The question here is at which biaxial strain in the (0001) plane the minimum direct gap of SiGeO4 (P321) reaches 4.700 eV, within 0.005 eV. I answer it with calculations using r2SCAN in VASP. For reference, the settings that can be run are -2.4, -1.6, -0.8 and 0 %. Values in between cannot be computed directly.

The run at -0.8 % comes out at 4.662 eV. The value is too low, but one point does not show the direction. I try -2.4 % next, which gives 4.731 eV. Linearly, the last two runs point to about -1.68 %. The run at -1.6 %, as close as the settings allow, gives 4.697 eV. This meets the target of 4.700 eV within the tolerance, which ends the search.